The aim is to find the pressure that brings the bulk modulus of CsCl (CsCl type) to 29.8 GPa with a tolerance of 1.0 GPa. Calculations are carried out at the PET-OMAD-S level in UPET 0.3.1. No settings other than 0, 1.5, 3, 4.5 and 6 GPa were included in the calculations.

At 1.5 GPa, the first run returns 25.6 GPa. The value so far is below the target. To establish the direction of change, a second run is made at 4.5 GPa, returning 39.8 GPa. From a linear estimate through the last two points, the target should lie at roughly 2.4 GPa. At 3 GPa, the closest available setting, we obtain 32.8 GPa. Although the results for the adjacent settings 1.5 GPa and 3 GPa enclose the target of 29.8 GPa, neither is sufficiently close. The search therefore ends without a match, the best result being 32.8 GPa for 3 GPa. Interpolating linearly gives an estimate of roughly 2.4 GPa.